## On the strain along [010] under uniaxial stress required for a given volume per atom of Al2Ga4AsP5 (Pmm2)

Which strain along [010] under uniaxial stress brings the volume per atom of Al2Ga4AsP5 (Pmm2) to 20.46 Å³, within 0.01 Å³? Calculations with PBEsol in the unnamed plane-wave code can answer this. Calculations can only be run at the following settings: -1.5, -1, -0.5 and 0 %.

At 0 %, the calculation gives 20.62 Å³. At this point the result is too high. It is known that stretching a crystal usually gives it more volume, so the search moves to -1 %. This gives 20.52 Å³.

Drawing a straight line through the two most recent points puts the target near -1.60 %, so the next run is at -1.5 %, the closest setting available, and it yields 20.46 Å³. With the result inside the tolerance, the search stops at this point.